### Finding the strain along [110] under uniaxial stress that gives Ti2Ag (I4/mmm) the density of states near the Fermi level I want

To find the strain along [110] under uniaxial stress at which Ti2Ag (I4/mmm) has a density of states near the Fermi level of 0.66 states/eV per atom (within 0.01 states/eV per atom), I ran a series of LDA calculations with CP2K. The choice is restricted to -1.5, 0, +1.5 and +3 %, since those are the only settings at which runs can be made.

The search begins at +3 %, which gives 0.62 states/eV per atom. The first run used the setting at the very end of the range, and its result was too low, so the search continued with the settings on the only side left, beginning with 0 %. It gave 0.71 states/eV per atom. From a straight line through the last two runs, the target should be met at around +1.7 %. The closest setting is +1.5 %, and it gives 0.67 states/eV per atom. That falls within the tolerance, so no further runs are needed.